Here we search for one setting. What pressure brings the lattice parameter c of Ti3GeC2 (P6_3/mmc) to 17.7742 Å? We accept any result within 0.0070 Å. The runs use VASP 6.6.1 with r2SCAN. The answer must come from the settings we can actually run. Those are 0, 1.5, 3 and 4.5 GPa, and only those.

Our starting point is 0 GPa. There the value is 17.8207 Å. Physics tells us that pressure usually shortens the lattice parameters. The value is too high, so we step to 3 GPa. The result is 17.7252 Å. Draw a straight line through the last two runs. It reaches the target at about 1.5 GPa. The nearest available setting is 1.5 GPa. It gives 17.7720 Å. This is close enough to the target of 17.7742 Å. We stop here.